Unnamed-code calculations with PBE guide the search. The target is a density of 17.59 g/cm³ for FePd3 (Pmmm), within 0.40 g/cm³. We vary the share of Pd replaced by Pt. We restrict the search to the settings we can compute, which are 0, 33.3, 50, 83.3 and 100 %.

We begin with 83.3 %. This gives 16.66 g/cm³. This is below the target. We do not yet know the direction, so a second run at 100 % follows. It yields 17.81 g/cm³. We are within the tolerance now, and the search stops after two runs. Between the runs, exactly 17.59 g/cm³ lies at about 96.8 %.